### Which of the crystals of four elements had the wanted effective electron mass

The goal was to find, among 10 crystals of four elements, a crystal with an effective electron mass of 0.38 mₑ, give or take 0.02 mₑ. Candidates were calculated one by one with WC in SIESTA 5.4.2. The structures used here had first been relaxed with LDA. The minimum direct gap of the candidates had been calculated before, and the values appear in the table below.

```
candidate,structure,minimum direct gap (eV)
AlGa2InS6,R3,1.296
Cs2In2Br3F3,R3m,2.837
LuAlGa2S6,R3,1.184
MgZn3CdS5,R3m,1.920
ScInCu2O4,P-3m1,1.190
Cs2Ga2Br3F3,R3m,2.804
ScAlInN3,C2/m,2.553
ScAlGa2S6,R3,1.094
Zn3Cd2Se2S3,R3m,1.368
Cs2Tl2Br3F3,R3m,1.996
```

Earlier results for crystals of four elements showed that those with a larger minimum direct gap mostly had a larger effective electron mass, and this guided the choice.

The calculation for ScInCu2O4, the first candidate, gave 0.49 mₑ.

With the result too high, the next pick was ScAlGa2S6, whose minimum direct gap was smaller at 1.094 eV. It gave 0.37 mₑ.

The match was close enough to 0.38 mₑ, and the search among the crystals ended with this one.